### Candidate selection for a required minimum direct gap among crystals that contain hafnium

This memo sets out a search among 9 crystals that contain hafnium for a minimum direct gap of 3.51 eV within 0.10 eV, calculating one candidate at a time with HSE06@PBE in GPAW. Relaxed structures from PBE served as the starting point for these calculations. The candidates and their known mean atomic masses are listed below.

```
candidate             mean atomic mass (u)
Hf2SeSF4 (P4/mmm)                     68.0
BaLiLaHf3O9 (P3m1)                    64.2
LiZrHfBiO6 (I-4)                      58.2
HfSnC2 (Cm)                           80.3
Ba2Hf2SO5 (I4/mmm)                    74.4
HfZn2O4 (spinel)                      53.3
ZrHf2Si4SnO16 (Immm)                  39.0
HfSi5N8 (Pm)                          30.8
ZrHfGe2O8 (I-4m2)                     45.2
```

Earlier results for crystals that contain hafnium show that those with a higher mean atomic mass mostly have a smaller minimum direct gap. This guides the choice of candidates.

First candidate: Hf2SeSF4, giving a minimum direct gap of 2.29 eV. This is below the target, so a crystal with a lower mean atomic mass was chosen next: HfZn2O4, whose mean atomic mass is 53.3 u. It gives 4.29 eV. From the last two results, a linear estimate puts the target at a mean atomic mass of roughly 59.0 u. Among those left, LiZrHfBiO6 is nearest with 58.2 u. It yielded 3.50 eV. This crystal fits the target, and the search stops here.